Which biaxial strain in the (111) plane gives KTaO3 (cubic perovskite) a minimum direct gap of 2.48 eV, within 0.02 eV? Runs with PBEsol in ABINIT 10.8.3 settle the question. Calculations are available only at the following settings: 0, +0.8, +1.6 and +2.4 %.

The first run, at 0 %, gives 2.70 eV. Because the first setting lay at the limit of the range and the value came out too high, only one side is left to search. The run at +1.6 % gives 2.53 eV.

A straight line through the last two runs reaches the target at about +2.07 %. The nearest available setting, +2.4 %, gives 2.45 eV. Neither +1.6 % nor +2.4 % gives a result within the tolerance, although the target of 2.48 eV lies between their results and no setting exists between them. The closer of the two is +2.4 %, with 2.45 eV. Linear interpolation puts the target near +2.10 %.